Using SIESTA with WC, we search for the biaxial strain in the (001) plane giving AlGaAu (half-Heusler) a Fermi velocity of 10.64 ×10⁵ m/s, within 0.06 ×10⁵ m/s. Any run has to use one of 0, +1.5, +3 and +4.5 %.

A first run at +1.5 % returns 11.15 ×10⁵ m/s.

Too high so far. To find the right direction, a second run at +3 % is made, giving 10.63 ×10⁵ m/s. Since this falls within the tolerance, no further run is needed.